# Finding the biaxial strain in the (110) plane that gives Li2GaPt (F-43m) a target density

The target here is a density of 8.28 g/cm³ for Li2GaPt (F-43m), accepted within 0.03 g/cm³. Runs at different values of the biaxial strain in the (110) plane are calculated with SevenNet-l3i5 in SevenNet until one meets it. Only the settings -3, -1.5, 0, +1.5 and +3 % can be computed.

The starting point is +1.5 %, and the result there is 8.13 g/cm³. The next setting follows from the fact that stretching a crystal usually lowers its density. Since the value so far is too low, the run is made at -1.5 %, and the result is 8.45 g/cm³. A straight line through the last two runs reaches the target at about +0.1 %. The nearest available setting is 0 %, which gives 8.29 g/cm³. This result is within the tolerance, so the search ends here.